**Going through crystals of four elements for one with the wanted degree of spin polarisation near the Fermi level**

Task: among 8 crystals of four elements, find one with a degree of spin polarisation near the Fermi level of 13 % to within 1 %. Candidates are calculated one after another with PBEsol in VASP. Before these calculations, all structures had been relaxed with LDA.

The mean atomic mass of each candidate is already known:

```
candidate	structure	mean atomic mass (u)
MnCoNi3Pd3	P-4m2	76.15
GaFeAg2Te4	I-4	106.46
MnCoNi3Pt3	P-4m2	109.40
Cu2GeSnO6	R3	41.44
BaLaFe2O6	Fm-3m	48.39
KTiSeS	Pmm2	49.50
RbTiSeS	Pmm2	61.09
CsTiSeS	Pmm2	72.95
```

Among crystals of four elements, a higher mean atomic mass mostly goes with a lower degree of spin polarisation near the Fermi level in earlier results. We use that to guide the choice.

We started with BaLaFe2O6. Its degree of spin polarisation near the Fermi level comes out at 50 %.

Too high, so we chose CsTiSeS, with a higher mean atomic mass of 72.95 u. It gives 81 %.

The result for CsTiSeS goes against the guide, so there is more at play than mean atomic mass. We keep going. Since the value exceeds the target, the next candidate is GaFeAg2Te4, whose mean atomic mass is higher at 106.46 u. Its result is 13 %.

This one fits 13 % within the tolerance, so the search ends here after three runs.